We set out to find which biaxial strain in the (0001) plane gives GaIn3N4 (P3m1) a volume per atom of 15.21 Å³, within 0.02 Å³, by calculating with PET-OMat-S in UPET. Any answer has to come from a short list, since runs are available at -1, -0.5, 0, +0.5 and +1 % and nowhere in between.

Starting at 0 %, we obtain 15.02 Å³. Because stretching a crystal usually gives it more volume, a value that is too low points towards +1 %. Running that setting yields 15.22 Å³. This falls within the tolerance of the target, and the search ends after two runs. Between the runs, an interpolation puts exactly 15.21 Å³ at about +0.950 %.